Finding the pressure at which Cd4SeS3 (P3m1) reaches a target band gap

We sought the pressure at which the band gap of Cd4SeS3 (P3m1) reaches 1.831 eV, within 0.020 eV, using GLLB-SC calculations in GPAW 26.7.0. Structural relaxation had been carried out beforehand with PBE. Only the settings 0, 2, 4 and 8 GPa are accessible in the present set of runs.

The first run, at 8 GPa, gives 2.045 eV. 4 GPa was tried next, because the first run, made at the end of the range of settings, gave a value that was too high and left candidates on one side only. It gave 1.917 eV. A straight line through the last two runs reaches the target at about 1.3 GPa. The nearest available setting, 2 GPa, gives 1.837 eV. This lies within the tolerance, and the search for 1.831 eV ended after three runs.